The task is to find the volume per atom for which the pressure of Os (Pm-3m) equals 0 GPa, allowing 2 GPa. Runs are done with LDA in the unnamed code. We are restricted to 15.309, 15.941, 16.726, 17.223 and 17.861 Å³. Any other setting cannot be run.

Began at 17.861 Å³ and got −27 GPa. As the value is too low and a smaller volume means a higher pressure, the search moves to 16.726 Å³. This gives −13 GPa.

The last two runs, joined by a straight line, meet the target at roughly 15.67 Å³. Using 15.941 Å³, the nearest available, gives 0 GPa. That meets the target of 0 GPa within tolerance. No further runs needed.